Searching crystals that contain iodine for a target effective hole mass

The question is which of 10 crystals that contain iodine has an effective hole mass of 0.971 mₑ, within 0.020 mₑ. The effective hole mass is calculated with PBEsol in GPAW 26.7.0, one candidate at a time. The following table collects the band gap of each candidate from earlier calculations.

| candidate | structure | band gap (eV) |
|---|---|---|
| LiTlI2 | P4/mmm | 1.433 |
| Cs2IBr | Pmmm | 3.673 |
| CsSnI2Cl | Pmmm | 1.498 |
| CsIO3 | R3m | 2.363 |
| Rb2SrSnIBr5 | Pmmm | 1.106 |
| SrLi4Se2I2 | P4/mmm | 2.048 |
| RbCaI3 | Pnma | 3.373 |
| K3I2Br | P4/mmm | 3.184 |
| In2IBr | Amm2 | 0.654 |
| Sn2IF3 | Cmcm | 2.149 |

The choice is guided by earlier results for crystals that contain iodine: in these, a larger band gap mostly comes with a larger effective hole mass.

For CsSnI2Cl, the first candidate, the result is 0.323 mₑ.

The next candidate, Cs2IBr, has a larger band gap of 3.673 eV, chosen because the last result was too low. Its result is 0.966 mₑ.

This is the crystal that matches 0.971 mₑ, found after two runs.